The question: at which share of Ni replaced by Pd does the maximum atomic spin moment of FeCo2Ni5 (Pm) reach 2.99 μB, within 0.02 μB? We answer it with PBEsol calculations in VASP 6.6.1. The setting is limited to a fixed set. It can take 0, 40, 60, 80 and 100 %, and nothing in between.

First run: 0 %. Result: 2.58 μB. As the first run was made at an end of the range and fell short, there is just one direction left to explore. Trying 40 % gives 2.77 μB. Draw a straight line through the last two points. It hits the target near 86 %. The next run is at 80 % and gives 2.92 μB. The last two runs define a straight line. It meets the target at roughly 99 %. At 100 %, the nearest setting, we get 3.00 μB. The result lies within the tolerance, so the search is over.